Which of 9 crystals that contain gallium has a formation energy of -0.25 eV/atom, within a tolerance of 0.05 eV/atom? To answer this, the formation energy is computed for each candidate in turn with PBE in Quantum ESPRESSO. Previous calculations have established the mean nearest-neighbour distance of each candidate, and these values are summarized in the table.

```
candidate           mean nearest-neighbour distance (Å)
La2AlGaO6 (R-3)                                  2.0376
SrLi3GaTe4 (P-43m)                               2.8024
NaGaO2 (P4/mmm)                                  2.0667
Ga2InSb3 (P6_3mc)                                2.7222
GaAlSb2 (Pmn2_1)                                 2.6882
Sc4GaIn2N7 (Imm2)                                2.2300
Ga3SbAsP (P3m1)                                  2.4679
Ga2AsP (P3m1)                                    2.4141
GaCuO2 (P6_3/mmc)                                1.9060
```

Prior results for crystals that contain gallium suggest that the formation energy is mostly higher where the mean nearest-neighbour distance is larger, and the search makes use of this relation.

Starting with La2AlGaO6, the calculated formation energy amounts to -2.96 eV/atom.

The value lies below the target. The next candidate is therefore Ga2InSb3, with a larger mean nearest-neighbour distance of 2.7222 Å, and its calculation yields -0.12 eV/atom.

The last two results, taken along a straight line, suggest a mean nearest-neighbour distance near 2.6909 Å. Among those not yet calculated, GaAlSb2 comes closest at 2.6882 Å. Its result is -0.17 eV/atom.

Because this value is above the target, the next calculation concerns Ga3SbAsP, whose mean nearest-neighbour distance is smaller, at 2.4679 Å. It returns -0.26 eV/atom.

This crystal is therefore the one sought, and the search concludes.